### Matching a target band gap in Na3PS4 (P-42_1c) by varying the pressure

The task is set for Na3PS4 (P-42_1c). At which pressure does its band gap come to 2.98 eV, within 0.01 eV? Calculations with HSE06@PBE in GPAW 26.7.0 are used to answer this. For the structures, an earlier relaxation with LDA was used. No settings other than 0, 1.5, 3 and 6 GPa can be used for the runs.

First, 0 GPa is tried. It gives 3.21 eV. Too high a value was returned by the first run. That run had been made at an extreme setting. For this reason the remaining candidates all lie on one side, and 1.5 GPa is taken next. The result is 3.14 eV. A straight line through the last two runs reaches the target at about 4.9 GPa. The nearest available setting is 6 GPa. It gives 2.98 eV. This lies within the tolerance of the target. The search is finished after three runs.